Determination of the share of K replaced by Cs at which KCl (rock salt) attains a given lattice parameter a

The question to be answered is at which share of K replaced by Cs the lattice parameter a of KCl (rock salt) reaches 6.6202 Å, within 0.0300 Å. It is answered by calculations with PBE in SIESTA. Only a limited set of settings is available for the calculations, namely 0, 25, 50, 75 and 100 %.

A starting value of 6.3738 Å is obtained at 0 %.

A result that is too low was obtained at the extreme setting used first. Hence only the settings on the remaining side need be considered. With 25 %, the value 6.6037 Å is found. This value is accepted, as it lies within the tolerance of the target.